# Finding the right share of In replaced by Al for a chosen longitudinal speed of sound in In4SbAs2P (Pmm2)

For In4SbAs2P (Pmm2), the aim is a longitudinal speed of sound of 5.403 km/s, within 0.100 km/s. The question is what share of In replaced by Al gets there, and MACE-MPA-0 calculations in MACE answer it. Here the choice is restricted: a run can be set up at 0, 25, 50, 75 and 100 %, but nowhere else.

A first calculation is made at 75 %. It returns 5.117 km/s. The value is below the target. With a single point the direction is unclear, so the next run is at 100 %, giving 5.813 km/s. Here the search comes up empty. Results for the neighbouring settings 75 % and 100 % enclose the target of 5.403 km/s, but both miss the tolerance. Closest is 75 %, at 5.117 km/s, and a straight line between the two results meets the target near 85 %.